The question here is the pressure at which the lattice parameter b of Al4Sb3As (Cmmm) comes to 13.7186 Å, within 0.0200 Å. It is answered by calculations with PBEsol in VASP. Calculations can be done at 0, 2, 4 and 6 GPa and at no other setting.

Starting at 0 GPa, the result is 13.8267 Å. It is known that pressure usually shortens the lattice parameters. With the current value too high, the search continues at 2 GPa, which yields 13.7173 Å. The result lies close enough to 13.7186 Å, so the search stops after two runs.